### Screening films that contain vanadium by their surface energy

Here we search 8 films that contain vanadium for one with a surface energy of 0.75 J/m², accepting a deviation of 0.10 J/m². The calculations, made one candidate at a time, use r2SCAN+rVV10 in the unnamed plane-wave code.

The following table gives the mean nearest-neighbour distance for every candidate. These values were obtained in earlier calculations.

```json
[
  {"candidate": "BiVO4(100)", "crystal structure": "P4/nbm", "film": "11.2 Å", "mean nearest-neighbour distance (Å)": 1.815},
  {"candidate": "NbVO5(010)", "crystal structure": "Cm", "film": "5.5 Å", "mean nearest-neighbour distance (Å)": 1.735},
  {"candidate": "V8N(100)", "crystal structure": "P4_2/mnm", "film": "4.3 Å", "mean nearest-neighbour distance (Å)": 2.153},
  {"candidate": "MgVO3(010)", "crystal structure": "Cmcm", "film": "20.3 Å", "mean nearest-neighbour distance (Å)": 1.817},
  {"candidate": "LuVO4(110)", "crystal structure": "I4_1/amd", "film": "7.5 Å", "mean nearest-neighbour distance (Å)": 1.791},
  {"candidate": "VCoCu(010)", "crystal structure": "Imm2", "film": "10.5 Å", "mean nearest-neighbour distance (Å)": 2.436},
  {"candidate": "YVO4(101)", "crystal structure": "I4_1/a", "film": "13.7 Å", "mean nearest-neighbour distance (Å)": 1.804},
  {"candidate": "TaVO5(010)", "crystal structure": "P2_1/m", "film": "7.5 Å", "mean nearest-neighbour distance (Å)": 1.761}
]
```

Among films that contain vanadium, a larger mean nearest-neighbour distance has mostly gone together with a higher surface energy in earlier results. This helps us decide which candidate to try next.

For the first run we choose LuVO4(110), and obtain 1.15 J/m². Because this is too high, the next run is for NbVO5(010), a crystal with a smaller mean nearest-neighbour distance (1.735 Å). It yields 0.72 J/m². Since the value lies within the tolerance, this is the crystal we set out to find. In total the search required two runs.